## Search among crystals that contain oxygen for a specified volume per atom

Among 12 crystals that contain oxygen, one is sought whose volume per atom equals 12.5 Å³ to within 0.3 Å³. Calculations with SevenNet-0 in SevenNet 0.13.0 are made for a single candidate at a time. The search is guided by the mean atomic mass, which is already known for all candidates:

| candidate | structure | mean atomic mass (u) |
|---|---|---|
| Cs2BaV4O12 | P4/mmm | 42.0 |
| Ba2NaReO6 | Fm-3m | 58.0 |
| FeAuSO | Cmme | 75.2 |
| Y2BiO2 | I4/mmm | 83.8 |
| TaNbO4 | Cmmm | 56.3 |
| Li2SeO4 | Cmcm | 22.4 |
| Cs2ScTa2O8 | P4/mmm | 61.6 |
| Sc2P3H3O9 | P6_3/m | 19.4 |
| BaSrRuSnO6 | I-4 | 54.1 |
| ZrTiO4 | Pmn2_1 | 33.8 |
| SnPbTeO2 | I4mm | 97.1 |
| ZrTi3O8 | C222 | 30.2 |

Among crystals that contain oxygen, a higher mean atomic mass has mostly gone with a larger volume per atom in earlier results. This trend is used to choose which candidate to try.

The first candidate is BaSrRuSnO6, whose volume per atom comes out at 13.8 Å³.

Since the result is above the target, Cs2BaV4O12 is chosen next for its lower mean atomic mass of 42.0 u. Its result is 20.8 Å³.

Contrary to expectation, Cs2BaV4O12 takes the value further from the target, which shows that the mean atomic mass does not determine everything. The search goes on. With the value above the target, a candidate with a lower mean atomic mass is needed, and Li2SeO4 (22.4 u) gives 11.4 Å³.

Since the result is below the target, ZrTi3O8 is chosen next for its higher mean atomic mass of 30.2 u. Its result is 12.5 Å³.

That matches the target of 12.5 Å³ to within tolerance, so this crystal is the one sought, found after four runs.